### Determination of the biaxial strain in the (001) plane that yields a target volume per atom in AlGaIn2N4 (Pc)

The question addressed here is at which biaxial strain in the (001) plane the volume per atom of AlGaIn2N4 (Pc) reaches 13.85 Å³, within 0.03 Å³. It is answered by PBE calculations in CP2K. The set of settings at which runs are possible is limited to -1.6, -0.8, 0, +0.8 and +1.6 %.

The initial run is made at 0 % and yields 13.54 Å³. The current value is too low. It is known that stretching a crystal usually gives it more volume. The search therefore moves to +1.6 %, which yields 13.87 Å³. This value meets the target of 13.85 Å³ within the tolerance, and no further run is needed. The setting at which the value would be exactly 13.85 Å³ is estimated by interpolation as about +1.503 %.